Which of 11 tungsten-doped crystals that contain nitrogen has a change in volume per atom of -0.970 %, within 0.050 %, is settled here by calculating the candidates one after another with PBEsol in Quantum ESPRESSO 7.5. Listed in the following table is the distance to the site's neighbours of each candidate, as obtained in earlier calculations.

| candidate | crystal structure | defect | mean distance to neighbours (Å) |
|---|---|---|---|
| Hf3TiN4 | Pmmm | W-doped, cell of 32 atoms | 2.218 |
| Hf2CN | R-3m | W-doped, cell of 28 atoms | 2.256 |
| HfTi3N4 | R-3m | W-doped, cell of 32 atoms | 2.195 |
| TiMoN2 | P6_3/mmc | W-doped, cell of 32 atoms | 2.121 |
| HfTi3C3N | R3m | W-doped, cell of 32 atoms | 2.165 |
| ZrTiN2 | P-6m2 | W-doped, cell of 36 atoms | 2.156 |
| Ta2Mo2CN | I-4m2 | W-doped, cell of 30 atoms | 2.138 |
| TaNb2N3 | Amm2 | W-doped, cell of 30 atoms | 2.188 |
| ZrTiTaN3 | P3m1 | W-doped, cell of 24 atoms | 2.192 |
| Nb3CN2 | P-6m2 | W-doped, cell of 24 atoms | 2.201 |
| Zr2Hf2CN3 | R-3m | W-doped, cell of 32 atoms | 2.251 |

As earlier results for tungsten-doped crystals that contain nitrogen show, those with a larger distance to the site's neighbours tend to have a smaller change in volume per atom, which serves as a guide in choosing candidates.

First, W-doped Zr2Hf2CN3 is calculated, giving a change in volume per atom of -1.143 %. The result is too low, so the next candidate should have a smaller distance to the site's neighbours: W-doped Hf3TiN4, at 2.218 Å, which gives -0.956 %. With this result inside the tolerance, the search among crystals ends after two runs.